Which of 11 crystals that contain hafnium has a band gap of 9.7 eV, within 0.3 eV? The band gap is calculated with HSE06 in the unnamed code, one candidate at a time.

Each candidate's mean nearest-neighbour distance, known from earlier calculations, is shown in the table.

| candidate | mean nearest-neighbour distance (Å) |
|---|---|
| Hf2N (Pnnm) | 2.2315 |
| HfS2 (P4_2/nmc) | 2.5260 |
| HfSiO4 (F-43m) | 1.6702 |
| HfN (NiAs type) | 2.2638 |
| HfN (rock salt) | 2.2606 |
| HfNi2Si2 (I4/mmm) | 2.3693 |
| HfO2 (Pca2_1) | 2.0624 |
| HfO2 (fluorite) | 2.1894 |
| Li2HfF6 (P-31m) | 2.0167 |
| HfO2 (P4_2/nmc) | 2.0642 |
| Ba2HfTiO6 (P4/mmm) | 2.1683 |

Earlier results for crystals that contain hafnium show that those with a larger mean nearest-neighbour distance mostly have a smaller band gap. This guides the choice.

First up: HfS2, with a band gap of 1.5 eV. With the value too low, Li2HfF6 is tried next for its smaller mean nearest-neighbour distance of 2.0167 Å. Result: 9.9 eV. This crystal is the one sought, matching 9.7 eV. The search ends after two runs.